Among 8 crystals of space group F-43m that contain germanium, we look for one with a band gap of 0.831 eV ± 0.030 eV. Candidates are calculated one by one with MS2 in GPAW. Known mean nearest-neighbour distances from earlier calculations, one per candidate:

\begin{tabular}{lr}
\hline
candidate & mean nearest-neighbour distance (Å) \\
\hline
TiMnIrGe & 2.58 \\
LiMg2Ge & 2.90 \\
SiGeO4 & 1.63 \\
ZrMnIrGe & 2.67 \\
LiCd2Ge & 2.90 \\
Ca2LiGe & 3.16 \\
HfMnIrGe & 2.66 \\
LiIn2Ge & 3.02 \\
\hline
\end{tabular}

Earlier calculations on crystals of space group F-43m that contain germanium show mean nearest-neighbour distances and band gaps mostly moving in opposite directions: a larger mean nearest-neighbour distance tends to come with a smaller band gap. The search relies on this.

The first candidate is LiIn2Ge, with a band gap of 0.000 eV. This is too low, so the next candidate has a smaller mean nearest-neighbour distance: ZrMnIrGe, at 2.67 Å. It gives 0.833 eV. This is the crystal the search was looking for. It took two runs.